The task: find among 12 crystals of space group Imm2 one whose estimated Vickers hardness is 9.4 GPa, within 0.2 GPa. I worked through the candidates one at a time with PET-MAD-S 1.6 in UPET 0.3.1. Here is the volume per atom of each candidate, as found in earlier calculations.

| candidate | volume per atom (Å³) |
|---|---|
| AlGa4Sb5 | 29.0 |
| Al2Ga3Sb3P2 | 25.3 |
| Ge9Sn | 24.2 |
| Al5SbP4 | 22.1 |
| Al2In3Sb3As2 | 29.8 |
| Al5SbAs2P2 | 23.1 |
| In5SbAs2P2 | 28.5 |
| Si3Ge2Sn | 23.3 |
| Al3In2As3P2 | 24.0 |
| Al2Ga3Sb2As3 | 25.2 |
| Ga5SbAs2P2 | 22.8 |
| B3SbAs2 | 15.1 |

To pick the next candidate, I leaned on a pattern seen in earlier results for crystals of space group Imm2: where the volume per atom is larger, the estimated Vickers hardness is mostly lower.

1. I started with B3SbAs2, which gives 16.0 GPa.
2. The value is too high, so the next candidate has a larger volume per atom: Al3In2As3P2, at 24.0 Å³, giving 5.4 GPa.
3. Drawing a straight line through the last two results, I expect the target near a volume per atom of 20.6 Å³. The closest candidate left is Al5SbP4, at 22.1 Å³, which gives 6.3 GPa.

So the trail goes cold. The rule behind my search, read together with the values already in hand, points to a volume per atom somewhere from 15.1 Å³ to 22.1 Å³. None of the untried crystals has one there. Of everything I computed, Al5SbP4 came nearest, with 6.3 GPa.